The task is to find the biaxial strain in the (010) plane at which the volume per atom of CuBiO2 (Immm) reaches 17.16 Å³, within 0.03 Å³. We answer this with LAK calculations in VASP. The workflow can run calculations only at -2.25, -1.5, -0.75 and 0 %.

We start at 0 % and obtain 17.36 Å³.

The current value is too high. Since stretching a crystal usually gives it more volume, the next setting has to lie on the side that corrects this, which is −1.5 %. It gives 16.96 Å³.

From a straight line through the last two points, the target should lie near −0.75 %. The nearest setting we can use is −0.75 %, and it gives 17.15 Å³.

That is close enough to 17.16 Å³ to fall within the tolerance, and the search stops after three runs.